**Searching crystals that contain ruthenium for a target formation energy**

The goal is a formation energy of −1.52 eV/atom, within 0.10 eV/atom, among 15 crystals that contain ruthenium. Each candidate is calculated in turn, using LDA in VASP 6.6.1. The candidates and their known mean atomic masses are as follows.

```
candidate           mean atomic mass (u)
TaRu2N3 (P-6m2)                     70.9
CoNiRu2Si8 (P2/m)                   45.4
Sr2ZrRuO6 (P4/mcc)                  46.4
Ru6GeAs (R-3m)                      94.2
TiNbRu2 (Heusler)                   85.7
NiRu2Si6 (P-3m1)                    47.7
CaRu2PbO6 (I-42m)                   54.5
IrRu3 (Pmm2)                       123.9
SrCaRu2O6 (Imm2)                    42.6
CuRu7 (P4/mmm)                      96.4
Ga2CoRu (P4/mmm)                    74.9
VRuO4 (Cmmm)                        36.0
SrRuO3 (Cmcm)                       47.3
Ta2RuN3 (P-6)                       84.2
Ti2TaRu3 (P4/mmm)                   96.6
```

For crystals that contain ruthenium, earlier results mostly pair a higher mean atomic mass with a higher formation energy. Candidates are picked with this in mind.

Starting from SrRuO3, the calculated formation energy is −2.19 eV/atom. Below target, so we choose a higher mean atomic mass. CaRu2PbO6 (54.5 u) gives −1.76 eV/atom. Since the result falls short, the next pick has a higher mean atomic mass: TaRu2N3 at 70.9 u, yielding −0.12 eV/atom. After three runs, no untried candidate has a mean atomic mass between 54.5 u and 70.9 u, which is the range where the results and the search rule place the wanted crystal. Closest was CaRu2PbO6, with −1.76 eV/atom.